For GaIn3O6 (R3), we want a band gap of 1.17 eV (within 0.01 eV) and ask which biaxial strain in the (0001) plane gives it. Calculations with PBE in CP2K were used to find out. The runs were limited to -2.4, -1.6, -0.8 and 0 %, so no other settings were available to us.

We started at -0.8 % and got 1.06 eV.

The value is below the target, but from a single run we do not know in which direction to move. A second run at -2.4 % gives 1.17 eV.

We stopped here, since this result is within the tolerance. In total the search took two runs.